At which share of Ti replaced by Hf does the lattice parameter c of Ti3VO8 (C222) reach 5.35 Å, within 0.01 Å? We answer this with LDA calculations in SIESTA. Runs can be performed at 0, 33.3, 66.7 and 100 %, but not at any intermediate setting.

A first run at 66.7 % gives 5.42 Å. That is above the target. A second run, at 0 %, gives 5.29 Å and shows the direction. By a linear estimate the target lies near 31 %. The nearest setting we can use is 33.3 %, which gives 5.35 Å. The result falls within the tolerance, and no further runs are needed.

For reference, all of these runs are collected below in the order they were carried out.

| share replaced (%) | c (Å) |
|---|---|
| 66.7 | 5.42 |
| 0 | 5.29 |
| 33.3 | 5.35 |